# Which of the crystals of space group P-4m2 that contain tellurium has the wanted minimum optical phonon frequency

Which of 10 crystals of space group P-4m2 that contain tellurium comes to a minimum optical phonon frequency of 39 cm⁻¹, within 2 cm⁻¹, is found by calculating the candidates one after another with PBEsol in VASP. The mean atomic mass needs no new calculation, since it is known for every candidate. Here it is.

```
candidate    mean atomic mass (u)
LiIn3Sb2Te2                   106
Cd4TeS3                        84
Be4Te3Se                       62
NaIn3Sb2Te2                   108
NaCdCuTe2                      91
In3CuP2Te2                     91
Mg2TeSe                        64
CsKMgTe2                       90
KNaHgTe2                      104
KIn3Sb2Te2                    110
```

For crystals of space group P-4m2 that contain tellurium, earlier results suggest a useful rule: where the mean atomic mass is higher, the minimum optical phonon frequency is mostly lower. This helps decide which candidate to try.

Starting with CsKMgTe2, we find a minimum optical phonon frequency of 52 cm⁻¹.

The last result lies above the target, which calls for a higher mean atomic mass. The candidate LiIn3Sb2Te2, at 106 u, yields 33 cm⁻¹.

A straight line through the last two results puts the target at a mean atomic mass of about 101 u. Of the candidates left, KNaHgTe2 comes nearest (104 u), and it gives 14 cm⁻¹.

The result for KNaHgTe2 moved away from the target, against the rule of thumb, so the mean atomic mass is not all that counts. The search goes on. To bring the value up toward the target, we take NaCdCuTe2, with a lower mean atomic mass of 91 u. Its result is 39 cm⁻¹.

With this, the target of 39 cm⁻¹ is met within the tolerance, and the search among the crystals is over.